The pressure required for a target density in HgAsI2N (Amm2)

We sought the pressure at which the density of HgAsI2N (Amm2) reaches 6.630 g/cm³ within 0.080 g/cm³, using rev-vdW-DF2 calculations in Quantum ESPRESSO. Calculations are available only at the following settings: 0, 1.5, 3 and 6 GPa.

The search started at 1.5 GPa with a result of 6.173 g/cm³. It is known that pressure raises the density. As the value so far was too low, the search moved to 6 GPa, where the result was 7.158 g/cm³. A straight line through the last two runs reaches the target at about 3.6 GPa. The nearest available setting, 3 GPa, gives 6.575 g/cm³. This lies within the tolerance of the target value, and the search therefore stops here.